Among 14 crystals that contain bromine, we looked for one with an elastic constant C12 of 25.1 GPa, allowing 0.6 GPa, and evaluated the candidates one by one with rev-vdW-DF2 in VASP 6.6.1. Earlier calculations give the mean nearest-neighbour distance of each candidate, listed below.

| candidate | structure | mean nearest-neighbour distance (Å) |
|---|---|---|
| CdIBr | P3m1 | 2.892 |
| MnBr2 | R-3m | 2.683 |
| MnBr2 | CdI2 type | 2.683 |
| CdPb2Br6 | P3m1 | 2.974 |
| ZrPbBr6 | P312 | 2.693 |
| TiPbBr6 | P312 | 2.590 |
| CoBr2 | CdI2 type | 2.565 |
| GePbBr6 | P312 | 2.591 |
| SnIBr | P3m1 | 3.080 |
| PbIBr | P3m1 | 3.127 |
| NiBr2 | R-3m | 2.533 |
| HgBr | I4/mmm | 2.619 |
| SrIBr | P3m1 | 3.136 |
| BaIBr | P3m1 | 3.309 |

For crystals that contain bromine, earlier results show a lower elastic constant C12 mostly where the mean nearest-neighbour distance is larger, so this trend guides the search.

The search began with HgBr, with a result of 17.8 GPa. Too low, so a smaller mean nearest-neighbour distance was needed next. NiBr2, with a mean nearest-neighbour distance of 2.533 Å, yields 24.6 GPa. This lies within the tolerance around the target of 25.1 GPa, so this crystal is the one sought, found after two runs.